**Which of the films that contain ruthenium had the wanted surface energy**

To find which of 9 films that contain ruthenium reached a surface energy of 0.766 J/m², within 0.030 J/m², candidates were calculated singly with r2SCAN in the unnamed plane-wave code.

Below are the candidates together with their mean nearest-neighbour distance, as found in earlier calculations.

```
candidate,crystal structure,film,mean nearest-neighbour distance (Å)
TiAlRu2(110),P4/mmm,4.3 Å,2.519
Al5Cu3Ru2(100),C2/m,6.1 Å,2.461
Ru3Mo(0001),P6_3/mmc,12.9 Å,2.580
Ru2SiGe(100),P2_1,19.2 Å,2.417
ZrRu(110),CsCl type,13.7 Å,2.756
Al3CoRhRu(010),Amm2,4.1 Å,2.492
Ti5Ru4W(101),P4/mmm,9.0 Å,2.548
Al4CuRu(100),I422,5.9 Å,2.456
TiRuO4(010),Cmmm,9.9 Å,1.910
```

This rule held for films that contain ruthenium in earlier results: those with a larger mean nearest-neighbour distance mostly had a higher surface energy. It shaped the order of the search. The first candidate was Al4CuRu(100), with a surface energy of 1.814 J/m². Too high, and the search moved to a smaller mean nearest-neighbour distance, choosing TiRuO4(010) (1.910 Å), which gave 0.746 J/m². This crystal met the target, and the search ended there.